### Crystals of space group Pmm2: screening by mean nearest-neighbour distance

This record asks which of 13 crystals of space group Pmm2 has a mean nearest-neighbour distance of 2.544 Å, to within 0.020 Å. The mean nearest-neighbour distance is calculated for one candidate at a time with PBE in VASP 6.6.1.

The table below gives the known mean atomic mass for every candidate.

```
candidate     mean atomic mass (u)
Sc6AlGaN8                    29.91
InTlAsP                     106.27
Co2Ni2AsP3                   50.39
Ca2Cd2AsPCl2                 60.22
Na2Ca2SbAs                   53.80
Zr2SeO3                      51.57
Ge7Pb                        89.45
Nb4CN3                       53.21
GaSbAsN                      70.10
Ti2V3Mo3                     67.05
Sr2ScTaO6                    49.71
NbCo2Ni                      67.37
ZrNbCN                       52.54
```

Earlier results for crystals of space group Pmm2 show that those with a higher mean atomic mass mostly have a larger mean nearest-neighbour distance, and this guided the choice of candidates. Starting with Nb4CN3, the calculated mean nearest-neighbour distance is 2.232 Å. As the result falls short of the target, the next candidate has a higher mean atomic mass. NbCo2Ni (67.37 u) yields 2.461 Å. On a linear estimate the target corresponds to a mean atomic mass of about 72.50 u. Among those left, GaSbAsN lies closest with 70.10 u. Its result is 2.244 Å. The result for GaSbAsN moved away from the target, against the rule of thumb, so mean atomic mass does not decide the matter on its own. The search continues. To bring the value up, a candidate with a higher mean atomic mass is needed. Ge7Pb, whose mean atomic mass is 89.45 u, gives 2.532 Å. That matches 2.544 Å closely enough, so the search stops after four runs.